The aim is to determine at which share of S replaced by Te the maximum zone-centre vibration frequency of SiS2 (I-42d) reaches 500 cm⁻¹, within 8 cm⁻¹. This is addressed with calculations at the PBE level in GPAW. Calculations are available only at 0, 25, 50, 75 and 100 %.

Starting at 0 %, the calculation gives 527 cm⁻¹. A value that is too high at the very edge of the range leaves only one direction open. Accordingly, 25 % is tried next, with a result of 505 cm⁻¹. The result meets the target of 500 cm⁻¹ within the tolerance, so the search stops after two runs.